### On the biaxial strain in the (11-20) plane required for a prescribed strain normal to the plane of ZrRuP (P-62m)

At which biaxial strain in the (11-20) plane does the strain normal to the plane of ZrRuP (P-62m) attain 0.963 %, within a tolerance of 0.090 %? This question is addressed by r2SCAN calculations in VASP 6.6.1. The available runs are restricted to settings of -1, -0.5, +0.5 and +1 %.

An initial calculation at +1 % yields -0.852 %. The current value is too low. As a crystal that is stretched in a plane usually gets thinner across it, the appropriate next setting is -0.5 %, for which the calculation returned 0.451 %. From a linear estimate through the last two points, the target is expected near -1.09 %. We therefore run at -1 %, the closest available setting, and obtain 0.921 %. The result agrees with the target of 0.963 % within the tolerance, which concludes the search.

All runs described above are collected in the table below, in chronological order.

```
strain (%)  normal strain (%)
1                      -0.852
-0.5                    0.451
-1                      0.921
```